The search covers 9 crystals that contain bismuth, of which one with an effective electron mass of 0.25 mₑ, to within 0.02 mₑ, is required. Each candidate is calculated individually with rVV10 in VASP.

For each candidate, the minimum direct gap has been determined in earlier calculations. These values are collected below.

| candidate | minimum direct gap (eV) |
|---|---|
| GeBi3SbTe7 (P3m1) | 0.3 |
| NbSn2BiO6 (Pmm2) | 1.7 |
| SiBiTe3 (R-3) | 0.4 |
| InBiS3 (R3m) | 1.0 |
| GeBiSb3S7 (P3m1) | 0.4 |
| ScBiSb2Te6 (Cm) | 0.6 |
| GeBiSbTe4 (R-3m) | 0.4 |
| InBi2SbS6 (R3m) | 0.6 |
| Bi4Se3S3 (Pm) | 1.1 |

Among crystals that contain bismuth, a larger minimum direct gap has in earlier results mostly gone together with a larger effective electron mass. The search draws on this tendency. The first candidate is NbSn2BiO6, for which the effective electron mass comes out as 0.61 mₑ. To lower the result, the search moves to a smaller minimum direct gap, selecting InBiS3 (1.0 eV). The value obtained is 0.24 mₑ. This crystal thus satisfies the criterion, and the search ends here.